## Dependence of the band gap of La2SO2 (P-3m1) on the biaxial strain in the (11-20) plane

For La2SO2 (P-3m1), the biaxial strain in the (11-20) plane is varied until the calculated band gap equals 2.779 eV within 0.010 eV. All runs use PBEsol in VASP 6.6.1. Calculations are available only at the settings -1.2, 0, +1.2 and +2.4 %.

The initial run is made at 0 % and gives 2.969 eV.

A second point is needed, as the value is too high but one run cannot show which way to go. At +2.4 %, the result is 2.780 eV.

This is close enough to the target of 2.779 eV, and the search stops.